### Screening crystals that contain cadmium for a target effective electron mass

Search among 10 crystals that contain cadmium for an effective electron mass of 0.22 mₑ, within 0.01 mₑ. Method: MS2 in GPAW, one candidate per run. Before these calculations, all structures had been relaxed with PBEsol.

Previously calculated minimum direct gaps of the candidates are as follows.

| candidate | structure | minimum direct gap (eV) |
|---|---|---|
| ZnCd2Te2Se | P3m1 | 0.429 |
| CdSnO3 | R-3 | 1.437 |
| ZnIn4CdO8 | F-43m | 1.338 |
| CdCO3 | R-3c | 3.979 |
| Na2Cd3Se4 | P-43m | 1.345 |
| MgZn8CdO10 | P3m1 | 0.316 |
| ZnAl4CdO8 | F-43m | 3.424 |
| Na2Cd3Te4 | P-43m | 1.274 |
| ZnCdSn2O6 | R3 | 1.543 |
| ZnGa4CdO8 | F-43m | 2.127 |

Guide for the choice: in earlier results on crystals that contain cadmium, those with a larger minimum direct gap mostly had a larger effective electron mass. The search begins with ZnAl4CdO8, which gives 0.32 mₑ. A candidate with a smaller minimum direct gap should bring the value down. The next one is ZnCdSn2O6, whose minimum direct gap is 1.543 eV, and it gives 0.18 mₑ. The last two results, joined by a straight line, place the target near a minimum direct gap of 2.080 eV. ZnGa4CdO8, with 2.127 eV, is closest of those left. Result: 0.21 mₑ. With a target of 0.22 mₑ, this crystal meets the criterion, and no further crystals are needed.